We sought the biaxial strain in the (001) plane at which the Fermi velocity of AlNi (CsCl type) reaches 7.15 ×10⁵ m/s, within 0.01 ×10⁵ m/s, using PBE calculations in VASP. Runs can be carried out only at 0, +0.75, +1.5 and +2.25 %, with no intermediate settings.

The search starts at 0 % with a result of 7.26 ×10⁵ m/s. With the first run placed at one end of the range of settings and its result too high, all remaining candidates lie on a single side. Among them, +0.75 % comes next, and it gives 7.23 ×10⁵ m/s. According to a linear estimate from the last two runs, the target is reached at about +2.75 %. At +2.25 %, the closest available setting, we find 7.04 ×10⁵ m/s. A straight line through the last two runs reaches the target at about +1.38 %. The nearest available setting is +1.5 %, which gives 7.16 ×10⁵ m/s. The value is within the tolerance, which ends the search.